For Ca2TiSiO6 (Fm-3m), the biaxial strain in the (001) plane is adjusted until the band gap comes to 2.438 eV, within 0.030 eV. The band gap is calculated with PBEsol in the unnamed code. Runs are available only at 0, +1.5, +3 and +4.5 %.

Starting at 0 %, the calculation gives 2.499 eV. The starting setting was the most extreme one available. Its value exceeded the target. Settings on the far side do not exist, so the search moved the other way. With +3 %, the value is 2.275 eV. A straight line through the last two results meets the target near +0.8 %. The run at +1.5 % gives 2.374 eV. The settings 0 % and +1.5 % are neighbours. The target of 2.438 eV lies between their results. Neither result is within the tolerance. The closer one is 0 %, with 2.499 eV. A straight line between the two results reaches the target at about +0.7 %.